Target mean nearest-neighbour distance of Ga3Co (P4_2/mnm) and the corresponding thickness of a film with (100) faces

We require the thickness of a film with (100) faces that brings the mean nearest-neighbour distance of Ga3Co (P4_2/mnm) to 2.417 Å (tolerance 0.002 Å). Runs were made with UPET at the PET-OMat-S level. Only the settings 6.2, 9.3, 12.4 and 15.5 Å are available for calculation.

Starting at 9.3 Å, the value obtained is 2.398 Å.

The value is below the target. With only one point the direction is unknown, so we tried 15.5 Å, which gives 2.388 Å.

That moved away from the target, so we went the other way, to 6.2 Å, which gives 2.418 Å.

The result is within tolerance of the target of 2.417 Å, and the search closes here.